The task in this entry is to find, among 9 crystals of 5 elements, one whose shear modulus is 54 GPa within 2 GPa. Each candidate is calculated separately with SevenNet-0 in SevenNet. Earlier calculations give the following values of formation energy for the candidates.

| candidate | formation energy (eV/atom) |
|---|---|
| Y4NbBi2SbS14 (C2/m) | -1.0644 |
| Ba2SrCaCu4Bi4 (C2/m) | -0.5466 |
| Mg2AlGaIn2O8 (Pm) | -2.2399 |
| Y2Sc2ZrHfO10 (Cm) | -3.5404 |
| Sc6Al3Ga2BN12 (P31m) | -1.2361 |
| LiAlSiGeO6 (C2) | -2.4654 |
| Al6Co2Pt2RhRu (I4mm) | -0.8828 |
| Mg4SiGeSn2N8 (P1) | -0.6509 |
| Ba2Ca2LiMg3Zn4 (Pm) | -0.1528 |

Among crystals of 5 elements, a higher formation energy has mostly gone with a lower shear modulus in earlier results. I let this guide which candidate to try.

The first candidate is Ba2Ca2LiMg3Zn4, and its shear modulus comes out as 8 GPa.

Too low. I therefore pick LiAlSiGeO6, whose formation energy is lower at -2.4654 eV/atom, and obtain 60 GPa.

A straight line through the last two results puts the target at a formation energy of about -2.1986 eV/atom. Of the candidates left, Mg2AlGaIn2O8 comes nearest with -2.2399 eV/atom, and it gives 55 GPa.

This is the crystal I was looking for.